We asked at which biaxial strain in the (110) plane the maximum zone-centre phonon frequency without LO shift of KNbO3 (cubic perovskite) reaches 502.5 cm⁻¹, to within 3.0 cm⁻¹, and answered this with PBE calculations in VASP. Only the settings -2.25, -1.5, -0.75 and 0 % are accessible in these calculations.

The search begins at 0 %, with a result of 466.5 cm⁻¹. Because the first run was made at an extreme setting and its value came out too low, the search can move in one direction only. With −1.5 %, the result is 500.9 cm⁻¹. The result falls within the tolerance, which completes the search after two runs.